At which biaxial strain in the (001) plane does the density of states near the Fermi level of RuWO4 (Cmmm) reach 0.461 states/eV per atom, within 0.001 states/eV per atom? We answer this with PBEsol calculations in GPAW. These calculations start from structures relaxed with PBE. No setting other than -2.4, -1.2, 0, +1.2 and +2.4 % can be sampled.

The search begins at 0 %, with a result of 0.482 states/eV per atom. The value is too high. To learn which way to move, a second run at +1.2 % is made, giving 0.461 states/eV per atom. This value falls inside the tolerance, which concludes the search.